For PtSi (Pnma), we search for the biaxial strain in the (001) plane that gives a density of 12.132 g/cm³ within 0.010 g/cm³. The calculations use SevenNet-l3i5 in SevenNet. Only the settings -3.6, -2.4, -1.2 and 0 % are open to calculation.

At 0 %, the first run yields 12.041 g/cm³. So far the result is too low, and stretching a crystal usually lowers its density. The search therefore continues with -2.4 % and obtains 12.235 g/cm³. A straight line through the two latest results crosses the target near -1.1 %. We therefore calculate at -1.2 %, the nearest setting, and get 12.139 g/cm³. The run at -1.2 % gives 12.139 g/cm³, which meets the target of 12.132 g/cm³. The search takes three runs.

The following table gathers all runs from this section in the order of their execution.

```
strain (%),density (g/cm³)
0,12.041
-2.4,12.235
-1.2,12.139
```